### Screening crystals that contain palladium for a target formation energy

This section reports on a search among 11 crystals that contain palladium for one with a formation energy of −0.63 eV/atom, with a tolerance of 0.03 eV/atom. Each candidate is calculated in turn with WC in SIESTA. For each candidate, the mean nearest-neighbour distance has been determined in earlier calculations. These values are as follows.

```
candidate	structure	mean nearest-neighbour distance (Å)
Zn2PdPt	Pmmm	2.6410
PdPtSi2	Pmn2_1	2.4387
NiPdSi2	P2_1/m	2.3410
Pd2Pt	Cmcm	2.7397
PdSi	Pnma	2.4450
PdPtSi	I-4m2	2.4666
Pd2SiGe	Pmc2_1	2.4717
MnFeCo3Pd3	R-3m	2.6140
PdPb3O4	I4/mmm	2.2438
Ag3Pd	Cu3Au type	2.8430
NiPdPt2Si2	P-4m2	2.4149
```

Within crystals that contain palladium, earlier results suggest that the formation energy is mostly higher where the mean nearest-neighbour distance is larger. The candidates are chosen with this in mind.

The first candidate is PdSi, whose formation energy comes out as −0.58 eV/atom. The result lies above the target. Accordingly, NiPdPt2Si2 was selected, whose mean nearest-neighbour distance of 2.4149 Å is smaller. Its calculation yielded −0.61 eV/atom. This crystal meets the requirement, and the search is accordingly closed.